**Search over biaxial strain in the (001) plane for the density of FeCo2 (C2/m)**

Search over biaxial strain in the (001) plane for FeCo2 (C2/m). Target density: 8.899 g/cm³ ± 0.020 g/cm³. Method PBEsol, program VASP. The grid of settings is fixed at -1.5, 0, +1.5 and +3 %, so every run has to use one of these.

The starting run, at -1.5 %, yields 9.129 g/cm³. As stretching a crystal usually lowers its density, a value that is too high calls for a step toward 0 %. That run gives 8.994 g/cm³. The last two runs put the target at about +1.1 % on a straight line. The closest setting, +1.5 %, gives 8.888 g/cm³. Close enough to the target of 8.899 g/cm³. Search finished.

For reference, the full sequence of runs is collected in the following table.

```
strain (%)  density (g/cm³)
-1.5                  9.129
0                     8.994
1.5                   8.888
```